Aim: find the pressure at which Cu3SeO2 (P-6m2) has a mean nearest-neighbour distance of 1.912 Å, within 0.001 Å. Calculations with PET-MAD-S 1.6 in UPET. Only the following settings are open for runs: 0, 2.5, 5 and 7.5 GPa.

At 0 GPa the first run gives 1.928 Å. With the value too high, 2.5 GPa is taken next, since pressure usually brings the atoms closer together. Obtained: 1.919 Å. The last two runs, joined by a straight line, put the target near 4.4 GPa. At 5 GPa, the nearest setting, the result is 1.912 Å. The target was 1.912 Å, and this result is within tolerance. Done.